Question: at which biaxial strain in the (100) plane does the band gap of Si2GeN4 (Pm) reach 5.09 eV, within 0.02 eV? Calculations with HSE06@PBE in GPAW 26.7.0 answer it. All crystal structures had been relaxed with another method, PBE, before these runs. Calculations can be done at -1.5, -0.75, 0, +0.75 and +1.5 % and at no other settings.

At 0 %, the first run gives 4.97 eV. This is below the target. With a single run the direction is unclear, so -1.5 % is tried next: 5.17 eV. From the last two runs, a straight line points to about -0.90 %. Running at the nearest setting, -0.75 %, gives 5.08 eV. The result is within tolerance, which ends the search after three runs.

The runs described above are listed below in the order they were made.

\begin{tabular}{lr}
\hline
strain (\%) & band gap (eV) \\
\hline
0 & 4.97 \\
-1.5 & 5.17 \\
-0.75 & 5.08 \\
\hline
\end{tabular}